K2PtBr4 (P4/mmm): reaching a target mean nearest-neighbour distance by varying the share of Br replaced by I

We vary the share of Br replaced by I for K2PtBr4 (P4/mmm). The goal is a mean nearest-neighbour distance of 2.748 Å, within 0.010 Å. The calculations use PBEsol in VASP. The calculations can be done only at 0, 25, 50, 75 and 100 %.

At 100 %, the first run gives 2.896 Å.

The first run was made at an extreme setting. Its result was too high. That leaves only the settings on one side. The next choice is 75 %, which gives 2.783 Å.

The result moved toward the target and stopped short. The next setting is 50 %, further on. It yields 2.748 Å.

The value lies within the tolerance. We stop after three runs.